## Searching over the strain along [100] under uniaxial stress for a target volume per atom in TaVN2 (Pmm2)

At what strain along [100] under uniaxial stress does the volume per atom of TaVN2 (Pmm2) reach 9.443 Å³, to within 0.010 Å³? We answer this with calculations using PET-OMAD-S in UPET. The set of available settings is limited to -3, -2, -1 and 0 %.

A first run at 0 % yields 9.579 Å³. At this stage the value is too high. We know that stretching a crystal usually gives it more volume, so we move to −2 % and obtain 9.465 Å³. Not far enough yet, so the next run goes further, to −3 %. The result is 9.410 Å³. Between −3 % and −2 % the result passes through 9.443 Å³, but neither setting gives a value within the tolerance. The nearer one is −2 %, with 9.465 Å³. On a straight line between the two results, the target would sit at approximately −2.4 %.